Determination of the thickness of a film with (11-20) faces at which MgGeN2 (P3m1) attains a target ionisation energy

It was to be determined at which thickness of a film with (11-20) faces the ionisation energy of MgGeN2 (P3m1) comes to 4.955 eV within 0.020 eV. Calculations were performed with GPAW 26.7.0 at the PBEsol level. Calculations can be performed only at the following settings: 6.4, 8, 9.6 and 11.2 Å.

The starting point was 9.6 Å, for which 4.860 eV was found. With the value below the target and only one run available, a second point was required. At 11.2 Å, 4.779 eV was obtained. Since the change moved the result away from the target, the setting was taken to the other side, to 6.4 Å. It yielded 5.101 eV. The runs at 6.4 Å and 9.6 Å lie on either side of the target. Accordingly, 8 Å was tried next, yielding 4.947 eV. This lies within the tolerance, and the search is ended.